### On the pressure required for a given effective electron mass of Li6BrF5 (P2/m)

For Li6BrF5 (P2/m), the pressure is sought at which the effective electron mass comes to 0.804 mₑ, within 0.004 mₑ. Each run is a calculation with LDA in GPAW. The geometries were not optimised in this step, having previously been relaxed with PBE. The set of settings at which calculations were possible is limited to 0, 2, 4 and 6 GPa.

Calculated at 0 GPa, the value is 0.715 mₑ.
A value that is too low at an extreme setting leaves only one direction open. Accordingly, 2 GPa was examined next, and it gave 0.749 mₑ.
Drawing a straight line through the two most recent results suggests about 5.2 GPa. The run is therefore made at 6 GPa, the nearest available setting, and yields 0.803 mₑ.
With this result inside the tolerance, the search is complete after three runs.